A maximum zone-centre phonon frequency without LO shift of 655.89 cm⁻¹, to within 50.00 cm⁻¹, is sought among 11 crystals of space group Pmm2. Each candidate in turn is calculated with PBE+D3(BJ) in the unnamed code.

For each candidate, the volume per atom is already known from previous calculations and is tabulated below.

| candidate | volume per atom (Å³) |
|---|---|
| ZnBeTeSe | 22.246 |
| AlB3AsN3 | 11.670 |
| SrPbAsBr | 42.224 |
| AlB3SbN3 | 12.377 |
| W2SeS3 | 18.052 |
| AlB3PN3 | 11.146 |
| SrPbAsI | 45.248 |
| SrHgPBr | 29.233 |
| GaB3AsN3 | 12.141 |
| B4PN3 | 10.573 |
| Ti2BrN2Cl | 17.314 |

The choice is guided by earlier results for crystals of space group Pmm2: within that group, those with a larger volume per atom mostly show a lower maximum zone-centre phonon frequency without LO shift.

First, W2SeS3 is calculated, giving a maximum zone-centre phonon frequency without LO shift of 429.75 cm⁻¹. Since the result falls short of the target, AlB3SbN3 is chosen next for its smaller volume per atom of 12.377 Å³. Its value is 1447.15 cm⁻¹. A linear estimate from the last two results places the target at a volume per atom of about 16.791 Å³. The nearest remaining candidate is Ti2BrN2Cl, at 17.314 Å³, which yields 646.57 cm⁻¹. This crystal matches the target within the tolerance and is the one sought.